The task is to locate the share of Hf replaced by Y for which the lattice parameter a of Hf4C3N (Pm-3m) equals 4.67 Å, with a tolerance of 0.01 Å. All runs use PET-OMAD-S in UPET. Because the runs were restricted to 0, 6.25, 12.5 and 25 %, intermediate settings are not considered here.

The first run, at 0 %, gives 4.58 Å.

Because the opening run at the extreme end of the range already produced a value below the target, the search could move in one direction only. At 12.5 % the result was 4.62 Å.

Drawing a straight line through the two most recent results puts the target near 28.1 %. The closest setting that can be used, 25 %, yields 4.67 Å.

The result is close enough to the target value of 4.67 Å, so the search ends after three runs.

In order of execution, the runs are summarized in the table below.

```
share replaced (%),a (Å)
0,4.58
12.5,4.62
25,4.67
```